We want the density of HgPbS2 (R-3m) to equal 9.33 g/cm³, within 0.05 g/cm³. The setting we vary is the pressure. Each run is a PET-OMAD-S calculation in UPET 0.3.1. Only the following settings can be chosen for a run: 0, 2, 4, 6 and 8 GPa.

First we try 4 GPa. We obtain 9.10 g/cm³. The current value is too low. Here the physics helps, since pressure raises the density. The next setting is therefore 6 GPa. It gives 9.32 g/cm³. This value lies within the tolerance. The search ends after two runs.